## Searching crystals that contain sulfur for a wanted density of states near the Fermi level

Here it is shown how one of 12 crystals that contain sulfur can be found with a density of states near the Fermi level within 0.020 states/eV per atom of 0.490 states/eV per atom. Each calculation is made with HSE06 in the unnamed plane-wave code and covers a single candidate. The table below gives the volume per atom for each candidate, as obtained in earlier calculations.

\begin{tabular}{lrr}
\hline
candidate & structure & volume per atom (Å³) \\
\hline
TaS & NiAs type & 15.1 \\
TeS3 & R-3c & 20.7 \\
BeCu3S4 & P-43m & 16.6 \\
ZrS & rock salt & 17.5 \\
Cu3AsSe3S & R3m & 20.8 \\
CdSnS2 & P4/mmm & 22.3 \\
Sc3Sb2S & P-3m1 & 22.4 \\
FeCu3Se2S2 & Cmm2 & 20.8 \\
NbS & NiAs type & 15.2 \\
AlWS4 & Cmmm & 18.9 \\
RuS2 & rutile & 16.9 \\
IrS2 & rutile & 17.3 \\
\hline
\end{tabular}

Earlier results for crystals that contain sulfur show that those with a larger volume per atom mostly have a lower density of states near the Fermi level. This is used to guide the choice of the next candidate. The first candidate is TeS3, for which a density of states near the Fermi level of 0.348 states/eV per atom is obtained. This result is too low, so a crystal with a smaller volume per atom is chosen next: ZrS, whose volume per atom is 17.5 Å³. It gives 0.535 states/eV per atom. If a straight line is drawn through the last two results, the target is expected at a volume per atom of about 18.3 Å³. The closest candidate left is AlWS4 (18.9 Å³), for which 0.437 states/eV per atom is obtained. The search ends without a match. From the results obtained so far and the rule used to guide the search, the wanted crystal is expected to have a volume per atom between 17.5 Å³ and 18.9 Å³, but none of the untried candidates falls in that range. The closest result, 0.535 states/eV per atom, was obtained for ZrS.